### Looking through crystals of space group P6_3/mmc that contain rhodium for the formation energy we are after

Here is the question. Which of these 8 crystals of space group P6_3/mmc that contain rhodium has a formation energy of -0.57 eV/atom, within 0.08 eV/atom? We calculate the formation energy one candidate at a time, with PBE+U in VASP.

Here is the volume per atom of each candidate. We know these from earlier calculations.

| candidate | volume per atom (Å³) |
|---|---|
| Ba3VRh2O9 | 13.43 |
| EuRh2Si | 17.75 |
| Zn4FeRhO7 | 11.91 |
| Gd10Cd3Rh | 29.47 |
| Ba3CrRh2O9 | 13.62 |
| Ba3MnRh2O9 | 14.05 |
| Eu3Y7Cd3Rh | 30.11 |
| Gd2RhSi3 | 19.64 |

Among crystals of space group P6_3/mmc that contain rhodium, earlier results link the two properties. A larger volume per atom mostly comes with a higher formation energy. That guides the next choice.

We start with Ba3VRh2O9. The result is -2.38 eV/atom. We fell short. So we pick Gd10Cd3Rh, which has a larger volume per atom of 29.47 Å³. The result is -0.26 eV/atom. Above target. We go to Gd2RhSi3, with its smaller volume per atom of 19.64 Å³, and get -0.90 eV/atom. Here is where the search ends. The results so far, together with the rule we searched by, put the wanted crystal at a volume per atom between 19.64 Å³ and 29.47 Å³. None of the untried candidates falls in that window. The closest we got was Gd10Cd3Rh, at -0.26 eV/atom. That took three runs in total.